For BaS (rock salt), the maximum zone-centre phonon frequency without LO shift should come to 170 cm⁻¹, within 2 cm⁻¹. Calculations with PBEsol in Quantum ESPRESSO determine the biaxial strain in the (110) plane needed. Calculations are available only at the following settings: -2.4, -1.6, -0.8 and 0 %.

We start at 0 % and obtain 147 cm⁻¹. Starting at an extreme setting gave a value below the target. The remaining candidates therefore all lie on one side, and -1.6 % is tried next. The result is 169 cm⁻¹. That falls within the tolerance, which ends the search. It took two runs in total.